**Finding the strain along [0001] under uniaxial stress at which Zr (hcp) reaches a target maximum zone-centre phonon frequency without LO shift**

At which strain along [0001] under uniaxial stress does the maximum zone-centre phonon frequency without LO shift of Zr (hcp) reach 162.13 cm⁻¹, within 0.40 cm⁻¹? We answer this with PET-OMAD-S calculations in UPET. The available settings are -0.5, 0, +0.5 and +1 %. Runs at any other setting are not possible.

We start at -0.5 %. The result is 165.69 cm⁻¹. The first setting lies at the end of the range. Its value is too high. So the search continues on the one side that is left, with 0 %. This gives 162.30 cm⁻¹. The result lies within the tolerance of the target value. We stop.